Searching crystals of three elements for a target quasiparticle mass enhancement

Which of 11 crystals of three elements has a quasiparticle mass enhancement of 2.4, within 0.1? The quasiparticle mass enhancement is determined for one candidate at a time with w2dynamics 1.1.5 on the bands of Quantum ESPRESSO 7.5 using PBEsol+DMFT. The crystal structures used here had previously been relaxed with PBEsol. The DMFT results are for the paramagnetic state at 600 K. Previous calculations have established the maximum instantaneous d-shell moment for each candidate, and the table that follows gathers these results.

```
candidate,structure,max. instantaneous moment of a d shell (μB)
TaNbCo4,F-43m,1.75
HfTiCu3,P4mm,1.69
Ta3Nb2N5,P-6m2,1.57
Fe6Si2B,P-62m,2.09
Fe4Se3S3,R32,1.74
CoPtMo2,I4/mmm,1.76
Al5Co4Pt,P4/mmm,1.32
Mn4Si3Ge,R3,2.02
HfAlPd2,Heusler,0.78
Fe3Ge2Pb,P6/mmm,1.92
TaVSe5,P-1,2.04
```

For crystals of three elements, earlier results show that the maximum instantaneous d-shell moment and the quasiparticle mass enhancement mostly rise together, with a larger maximum instantaneous d-shell moment usually coinciding with a larger quasiparticle mass enhancement, and the search made use of this.

The search starts with HfAlPd2, for which the calculation gives 1.0. As the result falls short of the target, the search turns to a crystal with a larger maximum instantaneous d-shell moment, namely HfTiCu3 (1.69 μB), and obtains 1.2. The value lies below the target, which points to a candidate whose maximum instantaneous d-shell moment is larger. For Fe6Si2B, with 2.09 μB, the result is 3.1. On a linear estimate from the two latest results, the target corresponds to a maximum instantaneous d-shell moment of roughly 1.94 μB, so Fe3Ge2Pb (1.92 μB), the closest of those left, is calculated next and yields 2.6. The linear estimate points to a maximum instantaneous d-shell moment of about 1.85 μB, and among the crystals still available CoPtMo2, at 1.76 μB, lies closest. It gives 1.3. After five runs, the search ends without a match. Both the accumulated results and the selection rule point to a maximum instantaneous d-shell moment between 1.76 μB and 1.92 μB for the sought crystal, but no remaining candidate lies in this range, and the nearest result, 2.6, belongs to Fe3Ge2Pb.